**Tuning the lattice parameter a of AuSn (NiAs type) through the share of Au replaced by Ga**

This search aims to find the share of Au replaced by Ga at which AuSn (NiAs type) attains a lattice parameter a of 4.3812 Å, to within 0.0050 Å, using r2SCAN calculations in the unnamed code. Because the runs could be performed only at 0, 6.25, 12.5 and 25 %, the search for the wanted value is restricted to these settings.

A first calculation at 12.5 % gives 4.4019 Å. The result lies above the target, and with only one run the direction is unknown, so a second run follows at 25 %, giving 4.4626 Å. Drawing a straight line through the last two results places the target near 8.2 %. The run at 6.25 %, the nearest possible setting, gives 4.3828 Å. That is close enough to the target of 4.3812 Å, and the search is complete after three runs.